Screening crystals that contain arsenic by band gap

Which of 10 crystals that contain arsenic has a band gap of 0.745 eV, to within 0.050 eV? The band gap is calculated with LDA in Quantum ESPRESSO 7.5, one candidate at a time. The structures had been relaxed beforehand with r2SCAN. Each candidate's mean atomic mass is known beforehand. The values are as follows.

```
candidate    structure  mean atomic mass (u)
SrAs2C            R-3m                 62.37
Al7As6P            R3m                 47.81
Tl3AsSe3           R3m                132.14
Al3As2P           Imm2                 43.63
In8Sb3As2P3         Pm                 95.41
Al2SbAs          P-3m1                 62.66
MgSiAs2O8         Amm2                 27.52
Al3Ga2AsP4         R3m                 41.92
Ga5As4P           Imm2                 67.93
MgGeAs2          I-42d                 61.69
```

For crystals that contain arsenic, earlier results link a higher mean atomic mass with a smaller band gap in most cases. That trend steers the choice of candidate.

The first candidate is Ga5As4P, with a band gap of 0.472 eV. That is too low, so next comes a crystal with a lower mean atomic mass: SrAs2C, at 62.37 u. It gives 0.716 eV. This is the crystal in question, and the search ends.